**Search over shear strain between [0001] and [1-100] for a set mean nearest-neighbour distance of Ti3Al (P6_3/mmc)**

Goal for Ti3Al (P6_3/mmc): find the shear strain between [0001] and [1-100] that gives a mean nearest-neighbour distance of 2.8017 Å, to within 0.0005 Å. Runs are done in VASP 6.6.1 at the r2SCAN+rVV10 level. We can set up runs at 0, +1.2, +2.4 and +3.6 % and at no other setting.

At 0 % the result is 2.8058 Å. Too high on the first run, which already used an extreme setting. The remaining choices all lie on one side. Trying +2.4 %: 2.8016 Å. This meets the target of 2.8017 Å. Search ends. Exactly 2.8017 Å lies at about +2.34 % by interpolation between runs.